At which strain along [111] under uniaxial stress does BP (zinc blende) have a mean nearest-neighbour distance of 1.9571 Å, within 0.0007 Å? The calculations below, done with PBE+D3(BJ) in GPAW 26.7.0, answer this. We can only run the calculations at -0.75, 0, +0.75 and +1.5 %.

Run one, at 0 %: 1.9531 Å. The value so far is too low. Since stretching a crystal usually moves its atoms apart, the next run was +0.75 %, which gave 1.9549 Å. A linear estimate through the last two runs gives about +1.67 %. +1.5 % is the nearest setting there, with 1.9567 Å. That is within the tolerance of the target, so the search ends here.